Finding a crystal with the right interlayer binding energy among sheets that contain tellurium

The task is to find, among 8 sheets that contain tellurium, a crystal with an interlayer binding energy of 0.249 J/m², to within 0.005 J/m², calculating one candidate at a time with rVV10 in the unnamed plane-wave code.

From earlier calculations we already know the layer spacing of each candidate, which is listed here:

| candidate | form | layer spacing (Å) |
|---|---|---|
| As2Te2S | parallel, Te over As | 9.86 |
| SnSb2Te4 | parallel, Te over Te | 15.12 |
| GaGeSbTe4 | parallel, Te over Te | 14.76 |
| BiSbTeSe2 | parallel, Se over Te | 9.83 |
| WTeSe | turned 180°, Se over W | 6.87 |
| GePbTeSe2 | turned 180°, Se over Se | 9.61 |
| GeBi2Te3Se | turned 180°, Se over a deeper Te | 14.24 |
| SnBiSbTe4 | parallel, Te over Bi | 14.45 |

So, going by earlier results for sheets that contain tellurium, a larger layer spacing mostly means a lower interlayer binding energy, and that is how the candidate is chosen.

We start with SnBiSbTe4, and its interlayer binding energy comes out as 0.368 J/m². The value lies above the target. A crystal with a larger layer spacing should help, so SnSb2Te4 (15.12 Å) is next, giving 0.249 J/m². This is the one we wanted, and the search ends after two runs.